**Determination of the pressure at which GaCo2Sn (P4/mmm) attains a specified mean nearest-neighbour distance**

The aim is to find the pressure at which GaCo2Sn (P4/mmm) has a mean nearest-neighbour distance of 2.59 Å, to within 0.01 Å. Calculations were performed with PBE using VASP 6.6.1. Results exist for the settings 0, 3, 6 and 9 GPa only. Intermediate settings were not computed.

The run at 9 GPa, the first of the series, gives 2.54 Å. As pressure usually brings the atoms closer together, and the value obtained so far was too low, the search continued with 6 GPa. The result was 2.56 Å.

The direction was correct, but the target was not yet reached. At 0 GPa, the result is 2.59 Å. The search therefore ends, having required three runs in total.